# Selecting from crystals that contain lead by maximum zone-centre phonon frequency without LO shift

We seek, among 12 crystals that contain lead, a crystal whose maximum zone-centre phonon frequency without LO shift is 604.4 cm⁻¹ to within 30.0 cm⁻¹. Each candidate is calculated in turn using PBEsol in VASP.

Each candidate's mean atomic mass, known in advance, is given below.

| candidate | mean atomic mass (u) |
|---|---|
| ZrTiPb2Se6 (Cm) | 102.7 |
| BaPbH6 (R-3m) | 43.8 |
| Pb4As2O (I4/mmm) | 142.1 |
| PbSbNO2 (P4/mmm) | 75.0 |
| BaCaPb2O6 (P4/mmm) | 68.8 |
| Cd3PbTe4 (Amm2) | 131.9 |
| SiGe2Pb (Pmm2) | 95.1 |
| PbO2 (rutile) | 79.7 |
| SrTi2PbO6 (I-42m) | 48.7 |
| MoPbO4 (I4_1/a) | 61.2 |
| CdPb3Te3Se (Pmmm) | 149.5 |
| Si2PbN4 (Imma) | 45.6 |

In earlier results for crystals that contain lead, crystals with a higher mean atomic mass mostly have a lower maximum zone-centre phonon frequency without LO shift. This rule, which applies to crystals that contain lead, directs the search.

The first candidate is Pb4As2O. Its maximum zone-centre phonon frequency without LO shift comes out as 190.4 cm⁻¹.

The result falls short of the target. We therefore choose ZrTiPb2Se6, whose mean atomic mass is lower (102.7 u), and obtain 346.0 cm⁻¹.

The result is below target, so a lower mean atomic mass is called for. PbSbNO2 has 75.0 u and comes out at 763.8 cm⁻¹.

Drawing a straight line through the last two points gives a target mean atomic mass of about 85.6 u. The candidate closest to this is PbO2, with 79.7 u. It yields 613.7 cm⁻¹.

PbO2 meets the target with 613.7 cm⁻¹. The search took four runs.